# Biaxial strain in the (110) plane required for a target volume per atom in NbRh3 (Cu3Au type)

For NbRh3 (Cu3Au type), the biaxial strain in the (110) plane is varied until the volume per atom is within 0.06 Å³ of 14.64 Å³. The runs use PBEsol in CP2K. No runs can be made at settings other than -3, -1.5, 0, +1.5 and +3 %.

The first run, at 0 %, gives 14.36 Å³. The last result is too low. Given that stretching a crystal usually gives it more volume, the search moves to +1.5 %. This setting yields 14.67 Å³. This meets the target within the tolerance. The search ends after two runs.